# Finding the strain along [010] under uniaxial stress that gives Si2PbC3 (Imm2) a target minimum direct gap

Runs with mBJ in VASP are used to find the strain along [010] under uniaxial stress at which the minimum direct gap of Si2PbC3 (Imm2) equals 1.112 eV within 0.010 eV. A relaxation with PBE preceded these calculations and fixed the structures. Calculations are available only at the following settings: 0, +0.8, +1.6 and +2.4 %.

A first calculation at 0 % yields 1.288 eV.

Starting at an extreme setting gave a value above the target. The remaining candidates therefore all lie on one side, and +1.6 % is tried next. The result is 1.112 eV. The result is close enough to the target of 1.112 eV, and the search stops here.